## Finding the share of S replaced by O at which KS (P-62m) has the lattice parameter a we want

The goal is a lattice parameter a of 7.9780 Å for KS (P-62m), within 0.1000 Å. We look for the share of S replaced by O that gives it. The runs use PBE in VASP. Nothing between the listed points is computed. The available settings are 0, 33.3, 66.7, 83.3 and 100 %.

The first run is at 100 %. It gives 7.1425 Å. At the extreme setting used first, the computed value is too low. The remaining settings lie on a single side, and 66.7 % is taken next. It gives 7.7459 Å.

That step went the right way, but not far enough. So we go further, to 33.3 %. It gives 8.2550 Å. The target 7.9780 Å is between two neighbouring settings, 33.3 % and 66.7 %. Each result is outside the tolerance. The closer of the two is 66.7 %, which gives 7.7459 Å. If we connect the two results with a straight line, it reaches the target at about 51 %.

All the runs are collected in the table that follows. The order is the order in which they were made.

```
share replaced (%)   a (Å)
100                 7.1425
66.7                7.7459
33.3                8.2550
```